Goal: a maximum zone-centre phonon frequency without LO shift of 242.64 cm⁻¹, to within 20.00 cm⁻¹. The candidates are 15 crystals that contain molybdenum. r2SCAN calculations in VASP 6.6.1 are run for one at a time.

We start from earlier calculations. They give the following volume per atom for the candidates.

| candidate | structure | volume per atom (Å³) |
|---|---|---|
| MoP | Pnma | 14.5 |
| VMoN2 | P-3m1 | 9.3 |
| TaW2Mo | F-43m | 16.3 |
| Sr2MoO4 | I4/mmm | 14.1 |
| IrMo | Pmma | 14.8 |
| MoPbO3 | cubic perovskite | 12.8 |
| MoP2 | Cmc2_1 | 14.8 |
| Al3Mo | I4/mmm | 14.9 |
| VMo | Cmmm | 14.5 |
| MoSiC2 | P3m1 | 11.6 |
| WMo2 | CdI2 type | 15.7 |
| Ba2NiMoO6 | Fm-3m | 13.1 |
| HfMoN2 | P4/mmm | 10.8 |
| TiRu2Mo | P4/mmm | 14.6 |
| Pt2Mo | I4/mmm | 15.5 |

We can use a trend here. Earlier results for crystals that contain molybdenum show that the maximum zone-centre phonon frequency without LO shift is mostly lower where the volume per atom is larger. This points to the next candidate.

Candidate one is MoP. Its calculated maximum zone-centre phonon frequency without LO shift is 408.95 cm⁻¹. Above target, so the search turns to a larger volume per atom. TaW2Mo has 16.3 Å³ and gives 232.56 cm⁻¹. That is close enough to 242.64 cm⁻¹. The search ends after two runs.